### The band gap of AlGaIn2O6 (Cm) as a function of biaxial strain in the (100) plane

The question for AlGaIn2O6 (Cm) is at which biaxial strain in the (100) plane its band gap reaches 1.57 eV, within 0.01 eV. We answer it with PBEsol calculations in VASP. We cannot choose the setting freely, because runs are possible only at 0, +1.5, +3 and +4.5 %.

We start at 0 % and obtain 1.73 eV.

Since the first run, made at the end of the range, gave a value that was too high, every setting that could lower it lies on the same side. We take +3 % next and find 1.58 eV. This agrees with the target within the tolerance, which concludes the search.